# The maximum atomic spin moment across single layers: finding a match to a target

The task is to find, among 9 single layers, a crystal whose maximum atomic spin moment is 1.31 μB to within 0.02 μB. Candidates are computed one by one with r2SCAN in VASP. We take the structures as relaxed with PBE, a separate method from the one behind the tabulated values.

The density of states near the Fermi level of each candidate is known from earlier calculations and is listed below.

| candidate | DOS within 0.2 eV of the Fermi level (states/eV per atom) |
|---|---|
| ZrTiMoS6 | 0.31 |
| VSnSe4 | 0.36 |
| Ti2ReSn2Se10 | 0.35 |
| ZrTiVS6 | 0.34 |
| VPt2Se6 | 0.33 |
| ZrVSe4 | 0.30 |
| V2SnS6 | 0.58 |
| HfVSe3S | 0.26 |
| VPt2Te6 | 0.33 |

For single layers, previous results suggest that the maximum atomic spin moment is mostly smaller where the density of states near the Fermi level is higher. The choice is guided by this.

The search begins with V2SnS6, which gives 1.21 μB.

To bring the value up, we pick VSnSe4, whose density of states near the Fermi level of 0.36 states/eV per atom is lower. This yields 1.31 μB.

This result is within the tolerance of the target value, so the search stops, having needed two runs.